Search over pressure for a chosen linear thermal expansion coefficient at 300 K of Ge (diamond)

The linear thermal expansion coefficient at 300 K of Ge (diamond) depends on the pressure, and PET-OMAD-S runs in UPET are used to find where it reaches 5.9 ×10⁻⁶/K, within 0.2 ×10⁻⁶/K. The set of permitted settings is limited to 0, 1.5, 3, 4.5 and 6 GPa.

The initial run is made at 3 GPa and gives 4.4 ×10⁻⁶/K. Too low, but a single run cannot show which way to move. The second run, at 0 GPa, yields 6.0 ×10⁻⁶/K. With this result inside the tolerance, the workflow finishes after two runs. By interpolation, the setting for exactly 5.9 ×10⁻⁶/K is about 0.19 GPa.